## Finding a crystal with a wanted maximum zone-centre phonon frequency without LO shift among crystals that contain tin

Which of 13 crystals that contain tin has a maximum zone-centre phonon frequency without LO shift of 436.7 cm⁻¹, within 30.0 cm⁻¹? To find out, I calculated the maximum zone-centre phonon frequency without LO shift of the candidates one at a time with SevenNet-l3i5 in SevenNet 0.13.0. As a starting point, here are the bulk moduli of the candidates from earlier calculations.

```
candidate           bulk modulus (GPa)
BaRu2SnO6 (P4/mmm)                 168
BaSrTiSnO6 (Pmm2)                  133
Hf2SiSnO8 (Immm)                   204
Si5SnC6 (P31m)                     198
HfGe2SnO8 (I-4)                    194
Si2Ge3Sn (P3m1)                     66
SnS2O6 (Pa-3)                       43
Cs2GeSnI6 (P4/m)                    13
Si7Sn5 (P3m1)                       58
Si4GeSn (Imm2)                      66
Sn2SN2 (Immm)                       99
Ge2SnN4 (P2_1/m)                   146
CuPd5Sn6 (P-3m1)                    90
```

In earlier results for crystals that contain tin, the bulk moduli and maximum zone-centre phonon frequencies without LO shift mostly rise together, a higher bulk modulus going with a higher maximum zone-centre phonon frequency without LO shift. I used this when choosing among the candidates.

Starting with BaRu2SnO6, I obtained a maximum zone-centre phonon frequency without LO shift of 574.6 cm⁻¹. That is too high, so I took a crystal with a lower bulk modulus next: BaSrTiSnO6, with a bulk modulus of 133 GPa. It gave 729.2 cm⁻¹. Against the rule of thumb, BaSrTiSnO6 took the value away from the target, which shows that the bulk modulus is not all that counts. The search continued from there. To bring the value down, the next crystal needed a lower bulk modulus. I took Si7Sn5, with 58 GPa, and the result was 410.8 cm⁻¹. The target is met by Si7Sn5, at 410.8 cm⁻¹, after three runs in all.